This section records a search among 9 crystals that contain bromine for one with a maximum atomic spin moment of 1.021 μB, with a tolerance of 0.040 μB. Candidates are calculated one after another with PBE using CP2K. The structures used had previously been relaxed with PBEsol.

Previous calculations give the density of states near the Fermi level for each of the candidates. These values are set out in the table that follows.

| candidate | structure | DOS within 0.2 eV of the Fermi level (states/eV per atom) |
|---|---|---|
| K2OsBr3Cl3 | Fmm2 | 0.5 |
| Fe2AsBr | P-6m2 | 1.1 |
| NaTiBrN | R3m | 0.3 |
| Na2OsBr3Cl3 | Fmm2 | 0.5 |
| Cs2OsBr3Cl3 | Fmm2 | 0.6 |
| Rb2OsBr3Cl3 | Fmm2 | 0.6 |
| Tl2OsBr3Cl3 | Fmm2 | 0.5 |
| MgVPBr | Pmm2 | 0.6 |
| CaTiAsBr | Pmm2 | 0.6 |

The choice is guided by earlier results for crystals that contain bromine: within that group, those with a higher density of states near the Fermi level mostly show a larger maximum atomic spin moment. First, Na2OsBr3Cl3 is calculated, giving a maximum atomic spin moment of 1.460 μB. The value is too high. A crystal with a lower density of states near the Fermi level is taken next, NaTiBrN (0.3 states/eV per atom), and gives 1.018 μB. The crystal sought has therefore been found, after two runs.